Target: a formation energy of -3.3295 eV/atom, within 0.1000 eV/atom. Candidates: 11 crystals that contain hafnium. Each is calculated in turn with MACE-MPA-0 in MACE 0.3.16.

From earlier calculations, the candidates have the following values of mean nearest-neighbour distance.

| candidate | structure | mean nearest-neighbour distance (Å) |
|---|---|---|
| HfSi4C5 | I-4 | 1.93 |
| HfV2Si | Heusler | 2.68 |
| Sr3Hf2TaO9 | P4/mmm | 2.21 |
| HfCd2Cu4SnS8 | Amm2 | 2.37 |
| Hf2CoNi3Si4 | C222 | 2.38 |
| Hf4TiO10 | C2/m | 2.14 |
| Zr2HfTiO8 | P-4m2 | 2.04 |
| Hf3GeO8 | P3 | 1.87 |
| Hf2ZnHgO6 | R32 | 2.06 |
| HfTaSi | Pnma | 2.65 |
| HfW | CsCl type | 2.91 |

Among crystals that contain hafnium, those with a larger mean nearest-neighbour distance mostly have a higher formation energy. The search uses this. Hf4TiO10 is calculated first. It gives -3.5044 eV/atom. This is too low. The next candidate is Sr3Hf2TaO9, whose mean nearest-neighbour distance is larger, at 2.21 Å. It gives -3.3629 eV/atom. This is the one that was looked for, with the target of -3.3295 eV/atom met.